Which of the crystals of four elements reaches a target maximum zone-centre phonon frequency without LO shift

Which of 9 crystals of four elements has a maximum zone-centre phonon frequency without LO shift of 209.52 cm⁻¹, within 9.00 cm⁻¹? We calculate the maximum zone-centre phonon frequency without LO shift candidate by candidate with rev-vdW-DF2 in CP2K.

The table below lists the bulk modulus of each candidate from earlier calculations.

```
candidate   structure  bulk modulus (GPa)
HfSnTe2S2        Imma                  33
ScGe2SbTe5        R3m                  31
TaMoSe2S2       P-6m2                  54
HfSnSe2S2          Pm                  32
GeBiSbTe4         R3m                  34
Ag2PbBiI         P3m1                  30
PtSnSe3S         C2/m                  39
TaPtSnS6         P3m1                  47
InBSbN           P3m1                  83
```

Earlier results indicate that, among crystals of four elements, the maximum zone-centre phonon frequency without LO shift is mostly higher when the bulk modulus is higher. We let this guide the search.

The search opens with Ag2PbBiI. Its maximum zone-centre phonon frequency without LO shift is 123.12 cm⁻¹. Too low. Next comes PtSnSe3S, with a higher bulk modulus of 39 GPa. We obtain 297.07 cm⁻¹. A linear estimate from the last two results places the target near a bulk modulus of 34 GPa. We take GeBiSbTe4, the closest remaining candidate at 34 GPa, and obtain 161.11 cm⁻¹. After three runs, we stop the search. Judging from the results and the rule that guides the search, the wanted crystal has a bulk modulus between 34 GPa and 39 GPa. No remaining candidate has a bulk modulus in this interval. Of the computed crystals, GeBiSbTe4 comes closest, with 161.11 cm⁻¹.